**Finding the strain along [0001] under uniaxial stress that gives Co6NiPt (P-6m2) a target volume per atom**

The goal is a volume per atom of 11.09 Å³, within 0.01 Å³, for Co6NiPt (P-6m2), and the setting we vary is the strain along [0001] under uniaxial stress. All runs use PBEsol in VASP. Only the settings -1.6, -0.8, 0, +0.8 and +1.6 % are available for runs, so the search is limited to these.

Starting from -0.8 %, the result is 11.00 Å³. Our current value is too low. Physics points the way here: stretching a crystal usually gives it more volume. Following that, we moved to +0.8 % and obtained 11.09 Å³. The result is within the tolerance, which completes the search after two runs.